# Searching films that contain fluorine for a given ionisation energy

For 16 films that contain fluorine I look for an ionisation energy of 7.0 eV, allowing 0.3 eV. The ionisation energy is calculated in GPAW with HSE06@PBE, one candidate after another. Before these calculations I relaxed the crystal structures with a different method, r2SCAN. For each candidate, the table gives its band gap from earlier calculations.

```json
[
  {"candidate": "BeF2(0001)", "crystal structure": "P3_121", "film": "8.7 Å", "band gap (eV)": 9.4},
  {"candidate": "YOF(100)", "crystal structure": "P4/nmm", "film": "5.7 Å", "band gap (eV)": 4.8},
  {"candidate": "BaCdSbF(100)", "crystal structure": "P4/nmm", "film": "9.1 Å", "band gap (eV)": 1.3},
  {"candidate": "SrAgSF(100)", "crystal structure": "P4/nmm", "film": "6.1 Å", "band gap (eV)": 1.6},
  {"candidate": "CsSbF6(11-20)", "crystal structure": "R-3", "film": "7.6 Å", "band gap (eV)": 8.0},
  {"candidate": "NaBF4(001)", "crystal structure": "Cmcm", "film": "3.4 Å", "band gap (eV)": 9.6},
  {"candidate": "Si2Ge2F(0001)", "crystal structure": "–", "film": "13 Å, H-capped, F at the surface", "band gap (eV)": 1.1},
  {"candidate": "CsAsF6(11-20)", "crystal structure": "R-3", "film": "3.7 Å", "band gap (eV)": 8.3},
  {"candidate": "CaClF(11-20)", "crystal structure": "P6_3/mmc", "film": "3.9 Å", "band gap (eV)": 7.4},
  {"candidate": "KSrCO3F(11-20)", "crystal structure": "P-6m2", "film": "13.1 Å", "band gap (eV)": 5.3},
  {"candidate": "BaSrF4(100)", "crystal structure": "P4/nmm", "film": "8.4 Å", "band gap (eV)": 7.4},
  {"candidate": "NaBiF6(001)", "crystal structure": "Fm-3m", "film": "13.0 Å", "band gap (eV)": 5.3},
  {"candidate": "LiF(110)", "crystal structure": "rock salt", "film": "10.1 Å", "band gap (eV)": 8.0},
  {"candidate": "AgHF2(11-20)", "crystal structure": "R-3m", "film": "3.7 Å", "band gap (eV)": 4.5},
  {"candidate": "NaMgF3(001)", "crystal structure": "Pnma", "film": "5.3 Å", "band gap (eV)": 7.8},
  {"candidate": "Cs2SiF6(110)", "crystal structure": "Fm-3m", "film": "9.4 Å", "band gap (eV)": 8.4}
]
```

Earlier results for films that contain fluorine show that those with a larger band gap mostly have a higher ionisation energy, and I use this to guide the choice. A first calculation, for Cs2SiF6(110), gives an ionisation energy of 9.6 eV. The value exceeds the target. Next comes KSrCO3F(11-20), with a smaller band gap of 5.3 eV, and it gives 6.9 eV. So this is the crystal the search was meant to find.